**Identifying, among crystals that contain gallium, a crystal of given band gap**

The aim is to identify, among 11 crystals that contain gallium, a crystal whose band gap is 3.6 eV within 0.1 eV. Candidates are calculated sequentially with WC, using FLEUR. Geometries were taken from a prior relaxation with r2SCAN. Known values of the mean atomic mass are available for all candidates and are given in the following table.

```
candidate         mean atomic mass (u)
Li2GaAu (F-43m)                   70.1
GaPt2 (P-62m)                    153.3
GaCo (CsCl type)                  64.3
InGaZnO4 (R3m)                    44.8
Sc2Ga2InN5 (R3m)                  41.4
YScGaN3 (Imm2)                    40.9
GaAlP2 (R3m)                      39.7
YSc2Ga2N5 (R3m)                   38.8
GaAl3N4 (P3m1)                    25.8
TiGaNi (P-62m)                    58.8
GaB3N4 (P-43m)                    19.8
```

The selection relies on a trend seen in earlier results for crystals that contain gallium: a higher mean atomic mass mostly accompanies a smaller band gap.

For the first candidate, Li2GaAu, the band gap comes out as 0.0 eV.

As the result lies below the target, GaB3N4 is chosen next for its lower mean atomic mass of 19.8 u. It yields 3.6 eV.

This lies within the tolerance, which identifies this crystal as the one sought.